Among 11 crystals of space group C2/m, we seek one whose maximum zone-centre phonon frequency without LO shift is 713.08 cm⁻¹, to within 20.00 cm⁻¹. Each candidate is calculated in turn with PET-OMAD-S, using UPET.

We have at our disposal the mean atomic mass of each candidate, listed in the table below.

```
candidate	mean atomic mass (u)
HfTi2MoC4	52.3
W2Mo5	121.1
NbW2Si4Ge2	79.8
Hf2W5N7	98.2
Cu6Ag	69.9
Sc2AlInN4	36.0
Sc5Al2N7	26.9
Ru3WO8	51.3
Sn4Te2SeS	105.1
Co2PtSnO4	62.0
SnPb3Te2Se2	144.2
```

Among crystals of space group C2/m, a higher mean atomic mass has mostly gone together with a lower maximum zone-centre phonon frequency without LO shift in earlier results. We use this tendency to choose among the candidates. The search starts at Sn4Te2SeS, whose calculated maximum zone-centre phonon frequency without LO shift is 155.19 cm⁻¹. This is too low, so a crystal with a lower mean atomic mass is taken next: Sc5Al2N7, with a mean atomic mass of 26.9 u. It gives 700.15 cm⁻¹. This meets the requirement, and the search is complete after two runs.